Which share of Si replaced by Ge gives NiSi2 (fluorite) a lattice parameter a of 5.49 Å, within 0.01 Å, is determined here by calculations with LDA in Quantum ESPRESSO 7.5. Runs could be performed at 0, 37.5, 50, 75 and 100 % and at no other settings.

The first run, at 75 %, gives 5.55 Å.

The value exceeds the target, and with only one run the direction is unknown. A second run at 100 % gives 5.62 Å.

On a straight line through the two latest results, the target falls at about 54 %, and the run at 50 %, the nearest available setting, gives 5.49 Å.

The result falls within the tolerance, which concluded the search.